## Setting the band gap of Si2SnCO8 (P3m1) by adjustment of pressure

The task is to determine the pressure at which the band gap of Si2SnCO8 (P3m1) reaches 2.81 eV, within 0.02 eV. This is addressed by calculations with PBE in VASP 6.6.1. The geometries were taken from an earlier relaxation with PBEsol. Only the following settings can be evaluated: 0, 1.5, 3, 4.5 and 6 GPa.

At 0 GPa, the initial run gives 2.70 eV. The opening run was placed at the end of the range and returned a value below the target. This leaves candidate settings on one side only. The run at 1.5 GPa follows and yields 2.81 eV. This satisfies the tolerance, and the search is concluded.